Which strain along [010] under uniaxial stress brings the density of Pd3Rh3Bi5Sb (Cm) to 11.250 g/cm³? We accept results within 0.005 g/cm³. Each run is done with MACE at the MACE-MPA-0 level. Runs can be done at -1.2, 0, +1.2 and +2.4 % and nowhere else. Any answer has to come from one of these settings.

The first run, at 0 %, gives 11.313 g/cm³.

The search stands at a value that is too high. It is known that stretching a crystal usually lowers its density. Following that, the next setting is +1.2 %. It gives 11.282 g/cm³.

The last two runs suggest, by a straight line, a setting of about +2.4 %. The closest we can use is +2.4 %. It gives 11.247 g/cm³.

This matches 11.250 g/cm³ within the tolerance. No further runs are needed.